### Selection from crystals that contain potassium by bulk modulus

Target: a bulk modulus of 41.59 GPa within 5.00 GPa, among 10 crystals that contain potassium. Each candidate was calculated individually with PBEsol using GPAW 26.7.0.

The volume per atom of each candidate, taken from earlier calculations, is listed below.

| candidate | volume per atom (Å³) |
|---|---|
| KLi2Sb (Heusler) | 22.59 |
| KLaTe2 (R-3m) | 37.50 |
| KGa2In (Heusler) | 23.26 |
| K7NaS4 (P-43m) | 31.49 |
| KHfPBr2 (P-6m2) | 30.35 |
| K2GaInSe4 (I-42m) | 26.57 |
| K2NbBiO6 (Fm-3m) | 13.47 |
| KMnCuS2 (I-4m2) | 19.81 |
| K3Sb (Fm-3m) | 36.65 |
| KYSn2O6 (Fm-3m) | 12.95 |

Earlier results for crystals that contain potassium show that those with a larger volume per atom mostly have a lower bulk modulus. This trend guided the choice of candidates.

The search starts with KYSn2O6, which gives 168.20 GPa. The value lies above the target. KHfPBr2, whose volume per atom is larger at 30.35 Å³, was calculated next and gives 40.79 GPa. This crystal is the one sought, and the search ends after two runs.